Which of 10 crystals of space group I4/mmm reaches an effective hole mass of 0.690 mₑ, within 0.050 mₑ? Candidates are calculated one after another with PBEsol in GPAW.

The table lists the band gap of every candidate, taken from earlier calculations.

```
candidate      band gap (eV)
Ca4As2O                  1.1
Li6SeS2                  3.0
Cs2CdSnBr2Cl4            1.3
Y2ScAlN4                 0.3
Ba2MgI2Cl4               3.6
Sr2HfO4                  3.6
NaCuO                    1.3
Lu2ZnO4                  0.4
Cs5Sr2Sb3                0.4
Cs2SnPbBr4Cl2            0.8
```

Earlier results for crystals of space group I4/mmm mostly pair a larger band gap with a larger effective hole mass. The next candidate is chosen on that basis.

The first candidate is Cs2CdSnBr2Cl4, with an effective hole mass of 0.471 mₑ. The value is too low. Ba2MgI2Cl4, whose band gap is larger at 3.6 eV, gives 1.269 mₑ. The value is too high. Li6SeS2, whose band gap is smaller at 3.0 eV, gives 0.700 mₑ. This is close enough to 0.690 mₑ. The crystal sought has been found after three runs.